The search described below seeks the pressure at which TaNb5N6 (P-6m2) has a volume per atom of 10.917 Å³, within 0.030 Å³, with every run done with SevenNet-0 in SevenNet. Runs are available at 0, 5, 10 and 20 GPa and at no other settings, which means the setting in question can only be one of these.

The search begins at 10 GPa, where the result is 10.570 Å³. It is known that pressure lowers the volume per atom. With the current value too low, this pointed the search toward 5 GPa, and the run there gave 10.734 Å³. From a straight line through the last two runs, the target should be reached at about -0.6 GPa. The next run is therefore made at 0 GPa, the nearest setting available, and gives 10.908 Å³. Since the value is within the tolerance, the search ends at this run, having used three runs in total.